Target volume per atom of Tl2SnAs2S6 (P-3): scan in biaxial strain in the (0001) plane

At which biaxial strain in the (0001) plane does Tl2SnAs2S6 (P-3) reach a volume per atom of 26.385 Å³, within 0.080 Å³? This is determined by calculations with r2SCAN in VASP. The permitted settings are -2.4, -1.2, 0, +1.2 and +2.4 %. No other values can be requested.

Starting value: 25.932 Å³ at 0 %. The current value is too low. Since stretching a crystal usually gives it more volume, the next setting is +2.4 %, which gives 26.783 Å³. From the last two points, a straight line predicts the target at about +1.3 %. Running at +1.2 %, the nearest available value, gives 26.342 Å³. That lies within the tolerance, so no further runs are made.